At which biaxial strain in the (110) plane does the mean nearest-neighbour distance of Ni2AgSn (Heusler) come to 2.6117 Å? The tolerance is 0.0020 Å. Runs are done with PBEsol in VASP 6.6.1. The available settings are 0, +1.2, +2.4 and +3.6 %. No others can be run.

First setting 0 %. The value comes out as 2.6359 Å. Run one was at an extreme setting. The value was above the target. Only one direction is left to search. +2.4 % was tried next. Result: 2.6126 Å. This lies within the tolerance. The search ends.